Among 8 crystals of space group Cm, which has a transverse speed of sound of 2.790 km/s, within 0.060 km/s? We calculate the transverse speed of sound for one candidate after another with PET-MAD-S 1.6 in UPET 0.3.1.

The table lists the volume per atom of every candidate, taken from earlier calculations.

```
candidate    volume per atom (Å³)
Cu5TeS4                    18.521
GaIn4BAs3P3                23.193
TaNb3Bi2As2                20.098
GeSn2Sb                    26.020
AlIn2AsN2                  16.857
Al4InSb2P3                 24.853
Al2GaPN2                   13.359
Si5Ge3PbC3                 16.638
```

Among crystals of space group Cm, a larger volume per atom mostly goes with a lower transverse speed of sound, according to earlier results. The search uses this rule.

The first run concerns TaNb3Bi2As2 and gives 2.716 km/s.

The result is below target, so a smaller volume per atom is called for. Cu5TeS4 has 18.521 Å³ and comes out at 1.922 km/s.

Cu5TeS4 does not follow the expected trend, and its result lies further from the target. Factors other than the volume per atom play a part. We continue. Since that falls short, we go for a smaller volume per atom. Al2GaPN2, with a volume per atom of 13.359 Å³, gives 4.805 km/s.

Linear estimate from the last two points: a volume per atom of about 16.967 Å³. The closest remaining candidate is AlIn2AsN2, at 16.857 Å³, which gives 2.765 km/s.

The result meets the target of 2.790 km/s, so this is the crystal that was looked for.